Screening of crystals of three elements for a target value of minimum direct gap

For 10 crystals of three elements, the task is to find one whose minimum direct gap equals 2.029 eV within 0.080 eV, by calculating the minimum direct gap of single candidates in VASP with LDA.

For guidance, the mean atomic mass of every candidate, known in advance, is tabulated below.

\begin{tabular}{lrr}
\hline
candidate & structure & mean atomic mass (u) \\
\hline
YHSe & P-6m2 & 56.3 \\
Zn4PbSe5 & Imm2 & 86.4 \\
TaAlO4 & Pc & 45.3 \\
Ga2TeSe & P3m1 & 86.5 \\
NaPF4 & R-3m & 21.7 \\
W2TeSe3 & P3m1 & 122.0 \\
LiAlSe2 & R-3m & 48.0 \\
Zr5SiN8 & I-4 & 42.6 \\
LaAgI4 & Pmc2\_1 & 125.7 \\
NaNbS2 & P6\_3/mmc & 45.0 \\
\hline
\end{tabular}

Earlier results for crystals of three elements show that those with a higher mean atomic mass mostly have a smaller minimum direct gap. This is used to guide the choice of candidates. Starting with NaPF4, a value of 3.259 eV was obtained. As the last result is too high, YHSe, with a higher mean atomic mass (56.3 u), was calculated next and gave 1.684 eV. A straight line through the last two results put the target at a mean atomic mass of about 48.7 u. Of the remaining candidates, LiAlSe2 came nearest (48.0 u) and gave 1.982 eV. A suitable crystal has been found in LiAlSe2, with 1.982 eV, after three runs in total.